**Search over strain along [001] under uniaxial stress for a set mean nearest-neighbour distance in ZrC (rock salt)**

Calculations with RPBE, run in GPAW, are used to find the strain along [001] under uniaxial stress at which ZrC (rock salt) has a mean nearest-neighbour distance of 2.363 Å to within 0.001 Å. Runs can be performed only at 0, +1.5, +3 and +4.5 %.

First run: 2.345 Å at +4.5 %. Because the opening run sat at an extreme of the range and fell short, the search can move in one direction only. +1.5 % is next and yields 2.357 Å. Drawing a straight line through the last two results gives about 0.0 %, so the next run is at 0 %, the nearest setting. It gives 2.363 Å. This is within the tolerance, so the search ends.